The Fermi velocity of AgO (P4_2/mmc) depends on the biaxial strain in the (001) plane. We look for the biaxial strain in the (001) plane at which it equals 3.54 ×10⁵ m/s, within 0.01 ×10⁵ m/s. All runs use PBEsol in VASP. The calculations are limited to the settings -1.6, -0.8, 0, +0.8 and +1.6 %.

The first run is at 0 %. It gives 3.61 ×10⁵ m/s. We are above the target. To find the direction, we make a second run at -1.6 %. It yields 3.48 ×10⁵ m/s.

The linear estimate is -0.86 %. Of the available settings, -0.8 % is nearest. It yields 3.54 ×10⁵ m/s. This lies within the tolerance, so we are done.